Among 15 crystals of space group P3m1, a crystal with a density of 8.301 g/cm³, to within 0.300 g/cm³, was sought. Candidates were calculated one after another with PET-OMat-S, using UPET. The following table gives the mean atomic mass of each candidate, which was known before the search began.

| candidate | mean atomic mass (u) |
|---|---|
| Al2Cu2Ag2Au3 | 110 |
| Mg2Hg2SeS3 | 78 |
| BeHgS2 | 68 |
| Ga5BP6 | 45 |
| AlIn3N4 | 53 |
| IrPbAsP | 126 |
| Zn3Hg3SeS5 | 86 |
| Hf3Fe8W | 97 |
| Mg2HgTe3 | 105 |
| ZnCuO2 | 40 |
| TiSi3C4 | 23 |
| Mn3Cu2PtSb3 | 95 |
| MnHgSeS | 92 |
| In2PN | 69 |
| ScAlIn2As4 | 75 |

Earlier results for crystals of space group P3m1 showed that those with a higher mean atomic mass mostly had a higher density, and this guided the choice of candidates.

Starting with ScAlIn2As4, the calculation gave 4.477 g/cm³.

The value lay below the target, so the search moved to a higher mean atomic mass. For Al2Cu2Ag2Au3, with 110 u, the calculation gave 11.467 g/cm³.

By a linear estimate from the two latest results, the target corresponds to a mean atomic mass of about 94 u. The closest remaining candidate, Mn3Cu2PtSb3 at 95 u, yielded 8.064 g/cm³.

This crystal satisfied the requirement of 8.301 g/cm³, and the search closed after three runs.